We look for an elastic constant C12 of 21.7 GPa, to within 0.3 GPa, among 8 crystals of space group R3m that contain sulfur, calculating the candidates one by one with rev-vdW-DF2 in VASP 6.6.1.

Earlier calculations provide the formation energy of every candidate. We collect them in the following table.

```
candidate,formation energy (eV/atom)
In2SeS,-0.54
BiSbS3,-0.41
GeSnTeS,-0.31
ReSeS,-0.25
ZnSnSeS,-0.51
Al2SeS,-0.86
ZnSnS2,-0.56
WS2,-0.97
```

Among crystals of space group R3m that contain sulfur, a higher formation energy has mostly gone together with a lower elastic constant C12 in earlier results. This helps us decide which candidate to try.

Starting with ReSeS, we get 9.1 GPa. Since this falls short, the next candidate should have a lower formation energy. We take In2SeS, with −0.54 eV/atom, and get 21.6 GPa. The value agrees with the target within the tolerance, and the search is complete after two runs.